### Finding the biaxial strain in the (11-20) plane at which TaNbC (P3m1) reaches a target density

For TaNbC (P3m1), I determine with PBEsol calculations in Quantum ESPRESSO 7.5 the biaxial strain in the (11-20) plane at which the density comes to 11.3 g/cm³ within 0.1 g/cm³. Only the settings -3, -1.5, 0, +1.5 and +3 % could be computed, so the answer has to be chosen from among them.

I start at 0 % and obtain 11.6 g/cm³. At this point my result was too high. It is known that stretching a crystal usually lowers its density, so the next setting I chose was +1.5 %, and it yielded 11.3 g/cm³. This matches the target of 11.3 g/cm³ within the tolerance, so I stopped the search after two runs.